Search among crystals that contain aluminium for a prescribed band gap

HSE06 calculations in VASP 6.6.1 are used to identify, among 14 crystals that contain aluminium, a crystal whose band gap equals 2.2 eV within 0.2 eV. One candidate is calculated at a time. The geometries used here were obtained from an earlier relaxation with PBE.

The candidates are listed below together with their known mean atomic masses.

\begin{tabular}{lrr}
\hline
candidate & structure & mean atomic mass (u) \\
\hline
ScAlO3 & C2/m & 24 \\
Al3Ga2Sb2As2P & Cm & 64 \\
Li2ScAlO4 & P-3m1 & 19 \\
Al3As2P & C222\_1 & 44 \\
Sc3AlSi & Pm-3m & 38 \\
YSc2AlIn2N6 & Cm & 43 \\
LiTi2AlO6 & Pmm2 & 23 \\
ScAlN2 & R3m & 25 \\
Al3In2BN6 & P3m1 & 34 \\
LiAlSe2 & R3m & 48 \\
AlGaIn2As4 & Pmm2 & 78 \\
Al3GaBi2Sb2 & C2 & 102 \\
Al5GaAs6 & P31m & 55 \\
Al4Sb3P & Amm2 & 63 \\
\hline
\end{tabular}

The choice of candidates is guided by earlier results for crystals that contain aluminium, in which those with a higher mean atomic mass mostly show a smaller band gap.

1. For ScAlN2, chosen as the starting candidate, the band gap is found to be 4.2 eV.
2. The result lies above the target, and the next candidate is therefore LiAlSe2, whose mean atomic mass is higher at 48 u. A value of 1.6 eV is obtained.
3. Linear estimation based on the last two results indicates a mean atomic mass of roughly 43 u. The candidate nearest to this, YSc2AlIn2N6 at 43 u, results in 2.8 eV.
4. Taking a straight line through the preceding two results, a mean atomic mass near 46 u is predicted. Among the remaining crystals, Al3As2P (44 u) is nearest and yields 2.2 eV.

With this value, the target of 2.2 eV is reached, and this crystal was taken as the answer after four runs.